The task was to identify which of 16 crystals of space group Cm has a maximum zone-centre phonon frequency without LO shift of 530 cm⁻¹ within 30 cm⁻¹. The maximum zone-centre phonon frequency without LO shift was computed successively for individual candidates with MACE-MPA-0 in MACE.

Earlier calculations provide the mean nearest-neighbour distance for all candidates, as summarised below.

| candidate | mean nearest-neighbour distance (Å) |
|---|---|
| Na2TaNbO6 | 2.0447 |
| Ge2Bi2S5 | 2.5305 |
| ZrTiCu2 | 2.6236 |
| ZrHfSiGeO8 | 1.8802 |
| CoNiSiS4 | 2.2325 |
| AlBi3O6 | 2.0901 |
| NaLaZr2O6 | 2.1381 |
| Y2GeSnO7 | 1.9213 |
| Co5Ru3Si8 | 2.3359 |
| Zn3SnO4 | 2.0294 |
| GeSnPb3 | 2.8325 |
| AlGaInAs3 | 2.5138 |
| Co2NiRuSi8 | 2.3297 |
| Mg3Zn2SnO6 | 2.0111 |
| Ge2Bi2Te4Se | 2.8428 |
| In3CuAu2Sn6 | 2.8462 |

Among crystals of space group Cm, a larger mean nearest-neighbour distance has mostly been found together with a lower maximum zone-centre phonon frequency without LO shift in earlier results, and the selection of candidates was guided accordingly.

The search started with Zn3SnO4, whose maximum zone-centre phonon frequency without LO shift comes out as 486 cm⁻¹. The value lies below the target. The next candidate, Mg3Zn2SnO6, has a smaller mean nearest-neighbour distance of 2.0111 Å and gives 545 cm⁻¹. The result lies within the tolerance, and this crystal is therefore the one sought.